**Selecting one of the crystals that contain lithium by its effective hole mass**

Which of 13 crystals that contain lithium has an effective hole mass of 0.6 mₑ, within 0.1 mₑ? To answer this, I calculated the effective hole mass of one candidate after another with PBE in FLEUR. The crystal structures had been relaxed with PBEsol before these calculations. From earlier calculations, I have the following values of band gap for the candidates.

| candidate | structure | band gap (eV) |
|---|---|---|
| LiAg3Br4 | Pm-3m | 0.78 |
| LiAgCl2 | P4/mmm | 1.35 |
| LiSbTe2 | P-3m1 | 0.59 |
| LiBiO3 | C2/m | 1.16 |
| CaLiSb | P4/nmm | 0.76 |
| LiTa2AgO6 | R32 | 2.03 |
| Cs2LiAlH6 | Fm-3m | 2.29 |
| Li2YInO4 | I-4m2 | 2.70 |
| LiMgP | half-Heusler | 1.52 |
| Li3AlH6 | R-3 | 3.64 |
| Li3Bi | Fm-3m | 0.38 |
| Cs2LiGaCl6 | R-3m | 3.16 |
| Li2NbBiO6 | R-3 | 1.49 |

To choose among the candidates, I relied on earlier results for crystals that contain lithium: in these, the effective hole mass is mostly larger where the band gap is larger. Starting with Li3Bi, I obtain 0.2 mₑ. The value is below the target. Moving to a larger band gap, I calculated LiBiO3, whose band gap is 1.16 eV, and found 1.7 mₑ. Linearly, the last two results suggest a band gap of roughly 0.59 eV. The nearest remaining candidate, LiSbTe2 (0.59 eV), gives 0.3 mₑ. The last two results, joined by a straight line, point to a band gap of about 0.71 eV. Among those left, CaLiSb is closest, at 0.76 eV. It yields 0.3 mₑ. To raise the result, I turned to LiAg3Br4, which has a larger band gap of 0.78 eV. Its result is 0.6 mₑ. The search therefore ends here, with this crystal as the one sought.